The task is to find the biaxial strain in the (001) plane at which W2MoO9 (Cmmm) has a mean nearest-neighbour distance of 1.9106 Å, within 0.0008 Å. Calculations with PET-OMAD-S, run in UPET, provide the answer. The available runs cover 0, +0.75, +1.5 and +2.25 % and nothing in between.

The search opens at 0 %, where the result is 1.9007 Å. It is known that stretching a crystal usually moves its atoms apart. With the current value too low, the search moves to +0.75 % and obtains 1.9058 Å. A straight line through the last two runs reaches the target at about +1.46 %. The nearest available setting is +1.5 %, which gives 1.9107 Å. With the target reached within the tolerance, no further runs are needed. In total the search took three runs.